We look for the pressure at which the volume per atom of Ba2LaRuO6 (P-1) reaches 14.8 Å³ within 0.1 Å³, and answer this with r2SCAN calculations in the unnamed plane-wave code. The available settings are 0, 4, 8 and 16 GPa, and no others.

The first run, at 0 GPa, gives 15.7 Å³.

The value so far is too high. Since pressure lowers the volume per atom, the next run moves to 8 GPa, which gives 14.9 Å³.

This is close enough to the target of 14.8 Å³, which ends the search after two runs.